The goal is a volume per atom of 16.711 Å³ for Hf3AlN (Cmcm), within 0.050 Å³. We look for the share of Hf replaced by Zr that gives it. The runs use PET-OMAD-S in UPET 0.3.1. Nothing between the listed points is computed. The available settings are 0, 33.3, 66.7, 83.3 and 100 %.

The first run is at 100 %. It gives 17.068 Å³. With the extreme setting yielding an excessive value in the first run, the remaining candidates all lie on a single side. The subsequent calculation at 83.3 % returns 16.961 Å³. A linear estimate from the last two points puts the target near 44 %. We run at 33.3 %, the closest available setting. That gives 16.606 Å³. The target lies between the results at 33.3 % and 83.3 %. So we try 66.7 %, which is in between. It gives 16.852 Å³. The target 16.711 Å³ is between two neighbouring settings, 33.3 % and 66.7 %. Each result is outside the tolerance. The closer of the two is 33.3 %, which gives 16.606 Å³. If we connect the two results with a straight line, it reaches the target at about 48 %.